Among 10 crystals that contain antimony, we are looking for a volume per atom of 20.747 Å³, within 0.500 Å³, calculating one candidate after another with PET-OMAD-S in UPET.

Below is the mean atomic mass for every candidate, known before the search starts.

| candidate | mean atomic mass (u) |
|---|---|
| AlGaIn2Sb4 (P3m1) | 101.7 |
| KLi2Sb (Heusler) | 43.7 |
| ScGeSbS4 (I-4m2) | 52.5 |
| Li2CuSb (P6_3/mmc) | 49.8 |
| In2BiSb (P2_1/m) | 140.1 |
| RuSb4 (P-1) | 117.6 |
| In5BiSb4 (I-4m2) | 127.0 |
| Sn5Sb (Cm) | 119.2 |
| Mg4SbBr2N (I-4m2) | 49.1 |
| Ca3SbP (Pmm2) | 54.6 |

In earlier results for crystals that contain antimony, those with a higher mean atomic mass have tended to show a larger volume per atom, and we use that to choose the next candidate.

1. We began with ScGeSbS4, whose volume per atom comes out at 21.261 Å³.
2. That is too high, so we moved to a crystal with a lower mean atomic mass: Mg4SbBr2N, at 49.1 u. It gives 20.765 Å³.

This crystal meets the target of 20.747 Å³, which completes the search.